### Tuning the volume per atom of HfPtSi2 (Pmn2_1) by biaxial strain in the (100) plane

The question is at which biaxial strain in the (100) plane the volume per atom of HfPtSi2 (Pmn2_1) reaches 15.472 Å³, within 0.040 Å³. I answer it with PBE calculations in VASP. Only the following settings can be run: -3, -1.5, 0, +1.5 and +3 %.

A first calculation at 0 % yields 15.674 Å³.

It is known that stretching a crystal usually gives it more volume. The value I have is too high, so I stepped to −3 % on the appropriate side and obtained 15.276 Å³.

The straight line through the last two results meets the target at about −1.5 %. At −1.5 %, the closest setting, the result is 15.469 Å³.

This value is acceptable, and I stopped the search.